This search targets an effective electron mass of 0.33 mₑ (within 0.01 mₑ) among 12 crystals that contain strontium. I calculate candidates one by one with PBEsol in VASP 6.6.1. The band gap of each candidate is known from earlier calculations and is listed in the table below.

```
candidate,structure,band gap (eV)
SrO,rock salt,3.15
Sr3Ga2O6,I4/mmm,1.20
KSr2AsBr2,P-6m2,0.57
Cs2SrV4O12,P4/mmm,2.58
Sr3As2O8,R-3m,3.95
BaSrAsI,R3m,1.21
Sr2BIN2,R-3m,2.44
SrCaNF,R3m,1.80
Sr2LaNbO6,Pmm2,2.43
BaSr3Sb2O,I4mm,0.68
BaSrZrPbO6,P4_2/mmc,1.69
SrP2C,R-3m,0.79
```

Since earlier results for crystals that contain strontium mostly pair a larger band gap with a larger effective electron mass, I use the band gap to pick which candidate to try.

BaSrAsI is calculated first and gives 0.42 mₑ.

The value lies above the target, so I select Sr3Ga2O6, with a smaller band gap of 1.20 eV. I find 0.34 mₑ.

The value agrees with 0.33 mₑ within the tolerance, so this crystal is the answer to the search.